The aim is to find, among 11 iron-doped crystals, a crystal with a gap between filled and empty levels of 0.95 eV, accepted within 0.04 eV. Each candidate is calculated separately with PBEsol, using the unnamed code. For each candidate, the distance to the site's neighbours is already known from previous calculations and is listed below.

| candidate | crystal structure | defect | mean distance to neighbours (Å) |
|---|---|---|---|
| MnF2 | P4_2/mnm | Fe-doped, cell of 24 atoms | 2.08 |
| Ta2O5 | Cmmm | Fe-doped, cell of 28 atoms | 1.86 |
| In2Si2O7 | C2/m | Fe-doped, cell of 44 atoms | 1.80 |
| CuPN2 | I-42d | Fe-doped, cell of 32 atoms | 2.05 |
| Si | Cmcm | Fe-doped, cell of 36 atoms | 2.24 |
| Co3IrSi4 | R3 | Fe-doped, cell of 32 atoms | 2.53 |
| BaSnO3 | cubic perovskite | Fe-doped, cell of 40 atoms | 1.98 |
| BaSc2Se4O12 | P-1 | Fe-doped, cell of 38 atoms | 1.73 |
| BN | wurtzite | Fe-doped, cell of 72 atoms | 1.81 |
| Al2SiGeO7 | Cm | Fe-doped, cell of 44 atoms | 1.76 |
| Ga2O3 | C2/m | Fe-doped, cell of 40 atoms | 2.03 |

The choice of candidates is guided by earlier results for iron-doped crystals: there, a larger distance to the site's neighbours mostly comes with a smaller gap between filled and empty levels.

The search begins with Fe-doped BaSnO3, which gives 0.00 eV. Since the value is too low, a candidate with a smaller distance to the site's neighbours is chosen next. This is Fe-doped BaSc2Se4O12, whose distance to the site's neighbours is 1.73 Å, and its result is 0.93 eV. That meets the target of 0.95 eV within the tolerance, and the search stops after two runs.